This section looks for the strain along [001] under uniaxial stress at which the volume per atom of Sc2Al2InN5 (I4/mmm) is 10.57 Å³, within 0.01 Å³. All runs use MACE-MPA-0+D3(BJ) in MACE. The accessible settings are limited to -2, -1, 0, +1 and +2 %, and no intermediate values can be run.

A first run at +2 % yields 10.68 Å³. Because stretching a crystal usually gives it more volume, a value that is too high indicates which side to search next. The choice is 0 %, giving 10.57 Å³. The search is complete, since this value is within the tolerance.